Strain along [001] under uniaxial stress needed for the target transverse strain of ZrTi3N4 (Pm-3m)

This report tracks a search for the strain along [001] under uniaxial stress that brings the transverse strain of ZrTi3N4 (Pm-3m) to −0.21 % within 0.04 %, using RPBE in SIESTA. Only the settings -2, -1, +1 and +2 % are available for runs.

The first run, at −2 %, gives 0.43 %.

It is known that a crystal that is stretched in one direction usually shrinks across it. With the value too high, the next setting is −1 %, and it gives 0.22 %.

By a straight line through the last two points, the target lies near +1.0 %. At +1 %, the closest available, the result is −0.22 %.

This is close enough to the target, and the search ends after three runs.